The task is to bring the mean nearest-neighbour distance of As2Se3 (single layer) to 2.477 Å, within 0.001 Å, by changing the biaxial strain in its plane. Each run is an r2SCAN calculation in VASP. The available settings are -1.2, 0, +1.2 and +2.4 %. Runs at any other setting are not possible.

The first run, at 0 %, gives 2.467 Å. The last run gives a value that is too low. The next setting follows from the fact that stretching a crystal usually moves its atoms apart. It is +1.2 %, and it gives 2.472 Å. A linear estimate puts the target at about +2.4 %. We choose the nearest setting, +2.4 %. The run gives 2.477 Å. It is within the tolerance. So three runs were enough to reach the target.